We looked for an effective hole mass of 0.28 mₑ, within 0.02 mₑ, among 15 crystals of space group P3m1. One candidate at a time was calculated with LDA in ABINIT 10.8.3. The table below lists the minimum direct gap of each candidate, taken from earlier calculations.

| candidate | minimum direct gap (eV) |
|---|---|
| Mg3ZnSe4 | 1.856 |
| B3Sb2As | 1.193 |
| InAlN2 | 1.136 |
| MgCdSe2 | 1.254 |
| Zn2HgS3 | 0.636 |
| AlBN2 | 5.455 |
| InAlSb2 | 0.467 |
| MgZnSe2 | 1.570 |
| Be2HgS3 | 1.111 |
| MgBeSe2 | 2.622 |
| Mg3ZnS4 | 2.640 |
| Mg2HgS3 | 1.017 |
| AlInP2 | 1.581 |
| YScGaN3 | 1.658 |
| GaAlN2 | 3.145 |

Among crystals of space group P3m1, a larger minimum direct gap mostly goes with a larger effective hole mass, according to earlier results. We use this to guide the search.

For the first candidate, MgZnSe2, the effective hole mass came out as 0.33 mₑ. The value was too high. The next candidate, MgCdSe2, has a smaller minimum direct gap of 1.254 eV, and it gave 0.32 mₑ. The last result exceeded the target. We therefore moved to a smaller minimum direct gap and calculated Be2HgS3 (1.111 eV), obtaining 0.52 mₑ. With Be2HgS3, the result moved away from the target. This shows that the minimum direct gap is not the whole story. To lower the result, the next candidate needed a smaller minimum direct gap. Zn2HgS3, with 0.636 eV, gave 0.27 mₑ. It is therefore the crystal that was looked for. The search required four runs.